This entry determines, by r2SCAN calculations in the unnamed code, the shear strain between [1-100] and [11-20] at which RbAu5 (P6/mmm) attains a mean nearest-neighbour distance of 2.8725 Å within 0.0010 Å. For this question I am restricted to runs at 0, +1.8, +3.6 and +5.4 %.

Beginning with 0 %, I get 2.8930 Å. I began at an extreme setting, and the value came out too high. That leaves the settings on a single side, and of these I take +1.8 % next. The result is 2.8860 Å. The linear estimate through the last two points is +5.3 %. Taking the nearest available setting, +5.4 %, I obtain 2.8724 Å. With this value inside the tolerance, the search is complete after three runs.